# Setting the pressure to match a wanted lattice parameter c for MgCu2O4 (I4_1/a)

At what pressure does MgCu2O4 (I4_1/a) reach a lattice parameter c of 9.28 Å, to within 0.01 Å? To find out, we run WC calculations in SIESTA at several settings. Calculations are possible at 0, 1.5, 3 and 6 GPa, and at no other settings.

The first run, at 0 GPa, gives 9.32 Å. The current result is too high. It is known that pressure usually shortens the lattice parameters, so the search continues with 1.5 GPa. This gives 9.30 Å. A straight line through the last two runs reaches the target at about 3.0 GPa. The nearest available setting is 3 GPa, which gives 9.28 Å. Since the value is within the tolerance, the workflow stops at this point.